# Finding a target mean nearest-neighbour distance among crystals that contain gallium

The task is to find, among 12 crystals that contain gallium, a crystal with a mean nearest-neighbour distance of 1.71 Å, give or take 0.04 Å. Calculations with SevenNet-l3i5, carried out in SevenNet 0.13.0, are made for one candidate after another. Below, the candidates are listed together with their mean atomic mass, which is already known.

| candidate | structure | mean atomic mass (u) |
|---|---|---|
| GaSnH5 | Immm | 27.6 |
| GaCuSO | P3m1 | 45.3 |
| AlGa2InO6 | Cm | 37.7 |
| GaIn2As2N | I-4m2 | 77.2 |
| GaCuO2 | R3m | 41.3 |
| AlGa5P6 | Cm | 46.8 |
| Sc2GaAs2P | P-6m2 | 56.7 |
| BaTiGaIr | F-43m | 111.8 |
| BaAlGaO3F2 | P-62c | 40.0 |
| Ga2InAs3 | Imm2 | 79.8 |
| GaInTeSe | P2/m | 97.8 |
| Ga2In2AsP3 | Pm | 67.1 |

The choice of candidates is guided by what earlier results show for crystals that contain gallium, namely that those with a higher mean atomic mass mostly have a larger mean nearest-neighbour distance.

1. For the first candidate, GaCuSO, the mean nearest-neighbour distance is found to be 2.12 Å.
2. Being above the target, the result points toward a lower mean atomic mass, so we calculate GaSnH5 (27.6 u) and find 1.73 Å.

Because this result meets the target of 1.71 Å within the tolerance, this crystal is the one the search was after.